This search targets a band gap of 2.17 eV, within 0.09 eV, among 10 crystals that contain cadmium. Each candidate is calculated separately with PBE in VASP 6.6.1. Before the calculations, each crystal structure was relaxed with PBEsol.

The mean atomic mass of each candidate is already known and listed below.

\begin{tabular}{lrr}
\hline
candidate & structure & mean atomic mass (u) \\
\hline
CdPb & WC type & 160 \\
TiVCd3Cu3 & P4mm & 78 \\
ZnCd3Te2Se2 & Pm & 102 \\
Ca2Cd6SiGe & P4mm & 86 \\
Mg2Cd2SiSnO8 & Imm2 & 39 \\
CdSnO3 & C2/m & 56 \\
Cd3Ni3Te4 & Pm & 102 \\
CaCdAsBr & P-6m2 & 77 \\
Li4Cd2GeSnS8 & Pm & 44 \\
ZnCdMo2O8 & P2 & 41 \\
\hline
\end{tabular}

Prior data on crystals that contain cadmium link a higher mean atomic mass with a smaller band gap in most cases. This relation directs the search.

Starting with ZnCdMo2O8, we obtain a band gap of 2.28 eV. Since the value lies above the target, we choose Li4Cd2GeSnS8, a crystal with a higher mean atomic mass (44 u). It returns 2.20 eV. After two runs, this crystal is identified as the one sought.